Among 14 crystals that contain aluminium, I looked for one with a phonon-limited electron mobility at 300 K of 3009.7 cm²/(V s) within 50.0 cm²/(V s), calculating the phonon-limited electron mobility at 300 K with PBEsol in Quantum ESPRESSO for one candidate at a time. Mobilities combine HSE06 bands (VASP) with GGA electron–phonon couplings (Quantum ESPRESSO). The effective electron mass of every candidate is known from earlier calculations and is given in the following table.

```json
[
  {"candidate": "Al2InBN4", "structure": "P-42m", "electron mass (mₑ)": 0.27},
  {"candidate": "AlN", "structure": "wurtzite", "electron mass (mₑ)": 0.30},
  {"candidate": "AlBAs2", "structure": "R3m", "electron mass (mₑ)": 0.32},
  {"candidate": "GaAlN2", "structure": "R3m", "electron mass (mₑ)": 0.22},
  {"candidate": "Al2InN3", "structure": "I-4m2", "electron mass (mₑ)": 0.21},
  {"candidate": "AlB3N4", "structure": "P-43m", "electron mass (mₑ)": 0.40},
  {"candidate": "AlP", "structure": "zinc blende", "electron mass (mₑ)": 0.32},
  {"candidate": "Al4C3", "structure": "R-3m", "electron mass (mₑ)": 0.34},
  {"candidate": "ScAl2InN4", "structure": "R3m", "electron mass (mₑ)": 0.57},
  {"candidate": "Sc2AlN3", "structure": "P3m1", "electron mass (mₑ)": 1.50},
  {"candidate": "ScAl2N3", "structure": "I-4m2", "electron mass (mₑ)": 0.45},
  {"candidate": "Al2GaInN4", "structure": "R3m", "electron mass (mₑ)": 0.18},
  {"candidate": "AlInAs2", "structure": "P-4m2", "electron mass (mₑ)": 0.05},
  {"candidate": "Al2AsP", "structure": "P-4m2", "electron mass (mₑ)": 0.29}
]
```

I chose candidates using a trend seen in earlier results for crystals that contain aluminium: those with a larger effective electron mass mostly have a lower phonon-limited electron mobility at 300 K. My first calculation was for AlBAs2, giving 385.3 cm²/(V s). The value falls short of the target. I therefore chose a candidate with a smaller effective electron mass, namely AlInAs2 (0.05 mₑ), and obtained 3040.0 cm²/(V s). This matches the target of 3009.7 cm²/(V s) within the tolerance, so the search ended here after two runs.